The task is to find the strain along [100] under uniaxial stress that brings the mean nearest-neighbour distance of In2Ag9Au (Cmmm) to 2.9132 Å, within 0.0006 Å, with r2SCAN calculations in VASP 6.6.1. Calculations are available only at -1.6, -0.8, 0, +0.8 and +1.6 %.

Starting at 0 %, the result is 2.9049 Å. It is known that stretching a crystal usually moves its atoms apart. As the current value is too low, the next run uses +1.6 % and gives 2.9148 Å.

The target lies between the results at 0 % and +1.6 %, so the next run is at +0.8 %, between them. It gives 2.9133 Å. The search thus ends after three runs, the target of 2.9132 Å being met within the tolerance. By interpolation between the runs, the setting for exactly 2.9132 Å is about +0.790 %.